At which biaxial strain in the (0001) plane does the minimum direct gap of WMoTe4 (P-3m1) come to 0.85 eV, within 0.01 eV? The search answers this with rev-vdW-DF2 calculations in VASP. Calculations are available only at -0.75, 0, +0.75 and +1.5 %.

The search starts at +1.5 %. The result is 0.80 eV.

A value that is too low came from the first run. That run used a setting at the end of the range. The remaining candidates all lie on one side. +0.75 % comes next. The result is 0.86 eV.

This value is close enough to the target. The search is complete.

Interpolation between the runs puts exactly 0.85 eV at about +0.875 %.